To find a crystal with a mean nearest-neighbour distance of 3.102 Å, within 0.040 Å, among 14 crystals of space group P6_3/mmc, we calculate the mean nearest-neighbour distance of the candidates one by one, with PBEsol in VASP 6.6.1.

The table below lists the known mean atomic mass of each candidate.

```
candidate   mean atomic mass (u)
KAuO                        84.0
Ba2Mn2Bi2O                 116.9
BaAgBi                     151.4
SrHfO3                      62.8
Zn4AlGaO7                   36.2
CoGe                        65.8
LuYO3                       62.4
Na3N                        20.7
PbTiO3                      60.6
HfW3C2                     125.7
PdSb                       114.1
BaLiBi                     117.8
NaBeP                       21.0
Co3W                        90.2
```

Among crystals of space group P6_3/mmc, a higher mean atomic mass has mostly gone with a larger mean nearest-neighbour distance in earlier results. We use this to decide which candidate to try. Our first choice is CoGe. The result is 2.291 Å. The result falls short of the target. Next comes BaAgBi, with a higher mean atomic mass of 151.4 u, and it gives 3.109 Å. The search is complete after two runs, since this crystal meets the requirement.